## Finding the biaxial strain in the (0001) plane that gives Y2C (R-3m) a chosen density

Which biaxial strain in the (0001) plane yields a density of 4.79 g/cm³ (within 0.01 g/cm³) for Y2C (R-3m)? We answer with PBE calculations in Quantum ESPRESSO 7.5. The set of possible settings consists of -3, -2, -1 and 0 % and nothing in between.

We begin with 0 %. The result is 4.57 g/cm³.

We know that stretching a crystal usually lowers its density. With the current value too low, this points to -2 %, which yields 4.72 g/cm³.

Through the last two results, a straight line hits the target near -2.9 %. At -3 %, the nearest setting we can use, we get 4.80 g/cm³.

That is close enough to the target 4.79 g/cm³, and the search ends. It takes three runs in total.